A search was undertaken among 12 crystals of space group Imma for a formation energy of −1.15 eV/atom, within 0.09 eV/atom. Candidates are treated individually, with LDA in GPAW 26.7.0. The search can draw on the mean atomic mass, which is known for each candidate and listed below.

| candidate | mean atomic mass (u) |
|---|---|
| MgGe2O4 | 33.37 |
| K2Li2SeS | 33.85 |
| K2Li2TeS | 41.96 |
| MgSn2O4 | 46.53 |
| MgCuHg | 96.15 |
| MgZnCu | 51.08 |
| MgCuAg | 65.24 |
| TaNbC2 | 74.47 |
| MgSi2O4 | 20.64 |
| MgZnO2 | 30.42 |
| ZrSnS4 | 56.36 |
| AgPtPb | 170.05 |

The choice among the candidates draws on earlier results for crystals of space group Imma, in which those with a higher mean atomic mass mostly also have a higher formation energy.

The search started from ZrSnS4, for which the calculated formation energy is −1.03 eV/atom.

Since the value exceeds the target, the next candidate was chosen with a lower mean atomic mass. This is MgZnCu, at 51.08 u, and the result was −0.22 eV/atom.

For MgZnCu, the rule of thumb did not hold: the result moved away from the target. Evidently more than the mean atomic mass is involved, and the search proceeds. As the value is too high, the search moved to a lower mean atomic mass, taking MgSi2O4 (20.64 u). The outcome was −2.55 eV/atom.

A straight line through the last two results places the target at a mean atomic mass of about 38.93 u. Of the remaining candidates, K2Li2TeS comes nearest, at 41.96 u, and it gave −1.21 eV/atom.

As this agrees with the target of −1.15 eV/atom, the crystal in question is the one sought, found after four runs.